The aim is to find, among 12 crystals of three elements, one with a band gap of 5.39 eV (tolerance 0.20 eV). Candidates are calculated one by one using HSE06 in PySCF 2.15.1. Before these calculations, all geometries had been optimised using r2SCAN.

The table below gives the known mean atomic mass for every candidate.

```
candidate                  mean atomic mass (u)
ZnHg2Te3 (P3m1)                          141.56
ZnHgS2 (P6_3mc)                           82.52
GaIn3N4 (P-4m2)                           58.78
CaBrCl (half-Heusler)                     51.81
LiBrO3 (R3m)                              26.97
Ba3GeO (Pm-3m)                           100.12
Pb2SeS (P3m1)                            131.36
SrHfO3 (cubic perovskite)                 62.82
HfPbO3 (cubic perovskite)                 86.74
In2SbAs (P-4m2)                          106.58
HfSnO4 (P-4m2)                            60.20
GaAlSb2 (P3m1)                            85.06
```

Among crystals of three elements, a higher mean atomic mass has mostly gone with a smaller band gap in earlier results. The search used this as a guide. The search begins with GaIn3N4, whose band gap comes out at 0.71 eV. With the result too low, the next choice is LiBrO3, which has a lower mean atomic mass (26.97 u). The calculation gives 5.34 eV. The search ends with this crystal, whose result is within the tolerance.